Search for the biaxial strain in the (111) plane that brings the density of LaTe (rock salt) to 6.946 g/cm³, within 0.008 g/cm³, using PBEsol calculations in VASP. We are restricted to -4.5, -3, -1.5 and 0 %. Any other setting cannot be run.

The first calculation, at 0 %, comes out at 6.785 g/cm³. The result is too low, and stretching a crystal usually lowers its density. Moved to −1.5 % accordingly, which gives 6.827 g/cm³.

From a linear estimate the target lies at about −5.8 %. The run at −4.5 %, as near as is available, gives 6.945 g/cm³. This is close enough to 6.946 g/cm³, so the search ends here, after three runs.